### The elastic constant C33 of crystals that contain zinc and a search for a chosen value

I tried to identify which of 11 crystals that contain zinc has an elastic constant C33 matching 90.5 GPa within 7.0 GPa. For this I ran PBEsol calculations in VASP 6.6.1, one candidate at a time.

The following table shows the formation energy of the candidates, as known from earlier calculations.

| candidate | structure | formation energy (eV/atom) |
|---|---|---|
| Mg4ZnCdO6 | P-3m1 | -2.27 |
| HgZnTe2 | P3m1 | -0.24 |
| Zn2Cd3TeS4 | I-4m2 | -0.60 |
| MgZnSn2O6 | R3 | -1.91 |
| MgZn2Te3 | P3m1 | -0.53 |
| Zn2Hg2SeS3 | P3m1 | -0.44 |
| ZnPd | P4/mmm | -0.57 |
| RbZnBr3 | P6_3/mmc | -1.34 |
| Zn3Se2S | I-4m2 | -0.71 |
| CsZn4Sb2As | P4/mmm | -0.17 |
| ZnAl2Te4 | I-4 | -0.40 |

Among crystals that contain zinc, a higher formation energy mostly goes with a lower elastic constant C33, according to earlier results. This helped me decide which candidate to try.

I began the search with ZnAl2Te4 and obtained 52.5 GPa. To bring the result up, I went to Zn3Se2S, which has a lower formation energy (-0.71 eV/atom). Its result was 94.2 GPa. This crystal is the one I was looking for, so the search ended there.